The goal is a volume per atom of 11.143 Å³, within 0.010 Å³, for TiTa2NbO8 (Immm). The setting to adjust is the pressure, and each run uses PBEsol in SIESTA. Runs can only be set up at the following settings: 0, 2, 4 and 6 GPa.

We start at 0 GPa and obtain 11.400 Å³.
So far the result is too high, and it is known that pressure lowers the volume per atom. The search therefore continues with 2 GPa and obtains 11.309 Å³.
The last two runs, joined by a straight line, point to about 5.6 GPa. At 6 GPa, the nearest setting available, the result is 11.137 Å³.
The target of 11.143 Å³ is now met within the tolerance, and the search is complete.